The search covers 15 films with (010) faces that contain oxygen. Its aim is an electron affinity of 6.522 eV, within 0.200 eV. Each step is one calculation with HSE06@PBE in GPAW. Before these calculations, all structures were relaxed with PBE.

The following table shows the band gap for each candidate. The values come from earlier calculations.

| candidate | crystal structure | film | band gap (eV) |
|---|---|---|---|
| MgZn2CdO4(010) | Cm | 5.1 Å | 3.028 |
| GeSnO4(010) | P2_12_12 | 5.1 Å | 2.239 |
| Li2AlGaO4(010) | C2/m | 4.3 Å | 3.568 |
| ZrHfSeO3(010) | – | 10 Å, Se at the surface | 3.097 |
| NaNO2(010) | Imm2 | 11.0 Å | 3.969 |
| ZrO2(010) | P2_1/c | 7.9 Å | 3.579 |
| MgZn3O4(010) | Amm2 | 11.9 Å | 0.203 |
| RbAlO2(010) | Pna2_1 | 8.0 Å | 4.343 |
| Si2N2O(010) | Cmc2_1 | 11.1 Å | 4.533 |
| LiPbIO(010) | C2/m | 6.1 Å | 3.743 |
| LaBO3(010) | P2_1/m | 10.3 Å | 6.354 |
| ZnBe3O4(010) | Amm2 | 17.0 Å | 4.179 |
| Li2TaNbO6(010) | Amm2 | 13.3 Å | 5.306 |
| ZrGeO4(010) | Cmmm | 13.5 Å | 3.011 |
| TaNbO5(010) | P2_1/m | 9.6 Å | 4.080 |

The choice of candidate follows a rule for films with (010) faces that contain oxygen. In earlier results, a larger band gap mostly came with a smaller electron affinity.

The search starts with Li2AlGaO4(010). The result is 3.101 eV. The value is too low. The search moves to a smaller band gap. For GeSnO4(010), with 2.239 eV, the result is 6.521 eV. With this result the search is complete after two runs. This crystal is the answer.